# Biaxial strain in the (001) plane and the band gap of GeO2 (rutile)

This part of the data set records a search for the biaxial strain in the (001) plane that brings the band gap of GeO2 (rutile) to 2.253 eV, to within 0.030 eV, using calculations with r2SCAN in VASP 6.6.1. Calculations in this data set can be run only at -3, -1.5, 0, +1.5 and +3 %, and no intermediate settings are available.

The first run, at 0 %, gives 2.399 eV. The value is above the target. Since one run alone does not tell in which direction to go, a second one follows at +1.5 %, giving 2.256 eV. As this lies within the tolerance of the target, the search ended at this point.